A crystal with a chosen maximum zone-centre phonon frequency without LO shift among crystals that contain tin

Here is how I searched the 12 crystals that contain tin for one with a maximum zone-centre phonon frequency without LO shift of 212 cm⁻¹, to within 20 cm⁻¹. Each maximum zone-centre phonon frequency without LO shift was calculated separately with revPBE in SIESTA 5.4.2. Earlier calculations give the volume per atom for every candidate, and I have collected these in the following table.

| candidate | volume per atom (Å³) |
|---|---|
| CdSnSeS (Pmm2) | 33.556 |
| Sn3N4 (P6_3/m) | 17.812 |
| Mg2Sn (antifluorite) | 27.030 |
| GeSnO4 (Cmmm) | 11.587 |
| Ca2ZrSnO6 (P4/mmm) | 14.175 |
| SnSiO4 (F-43m) | 23.661 |
| Y2AlSi2Sn (C2/m) | 21.582 |
| SnSiO4 (Cmmm) | 10.536 |
| SiSn (rock salt) | 23.356 |
| Ca3SnO (Pm-3m) | 23.352 |
| ZnSnAs2 (I-42d) | 27.786 |
| MgSnP2 (P3m1) | 26.671 |

Earlier results for crystals that contain tin show that those with a larger volume per atom mostly have a lower maximum zone-centre phonon frequency without LO shift, and I used this to guide the choice. For SnSiO4 (Cmmm), the first one I calculated, the result was 787 cm⁻¹. This was too high, which called for a larger volume per atom. I chose SnSiO4 (F-43m) at 23.661 Å³, and the result was 1032 cm⁻¹. The result for SnSiO4 (F-43m) moved away from the target, against the rule of thumb, so the volume per atom is clearly not all that counts. I carried on with the search from there. Since the result was above the target, I moved to CdSnSeS, with a larger volume per atom of 33.556 Å³, and got 202 cm⁻¹. That makes this crystal the one being looked for, and the search stops here.